# Search among crystals that contain indium for a target band gap

Using HSE06 in PySCF, we searched among 14 crystals that contain indium for one whose band gap is 0.77 eV, allowing a deviation of 0.09 eV, and calculated the candidates one by one. We took the crystal structures as relaxed earlier with PBEsol. The mean atomic mass of every candidate is already known and is listed in the table below.

| candidate | mean atomic mass (u) |
|---|---|
| AlIn3SbP3 (R3m) | 73 |
| Ga3InSb4 (P-4m2) | 101 |
| AlIn3P4 (P3m1) | 62 |
| AlIn3N4 (P-43m) | 53 |
| GaInSbAs (P3m1) | 95 |
| In4Sb3As (P-43m) | 112 |
| Al2InSb3 (I-4m2) | 89 |
| Al2InN3 (P3m1) | 35 |
| Ga3InP4 (P-4m2) | 56 |
| AlIn3As4 (P-43m) | 84 |
| AlInSbAs (Pmm2) | 85 |
| ScGaInN3 (P3m1) | 45 |
| Ga3InAs4 (P-4m2) | 78 |
| In4SbAs3 (P-43m) | 101 |

The selection was guided by the trend seen earlier for crystals that contain indium, in which a higher mean atomic mass mostly comes with a smaller band gap.

The first candidate was In4SbAs3, whose band gap came out as 0.00 eV.

Since the value lay below the target, the next candidate was AlIn3As4, which has a lower mean atomic mass of 84 u, and its calculation returned 0.90 eV.

Following a straight line through the previous two results, we looked for a mean atomic mass near 86 u. The best match left was AlInSbAs, with 85 u, and it gave 0.76 eV.

This is the crystal that was sought, so the search ended here after three runs.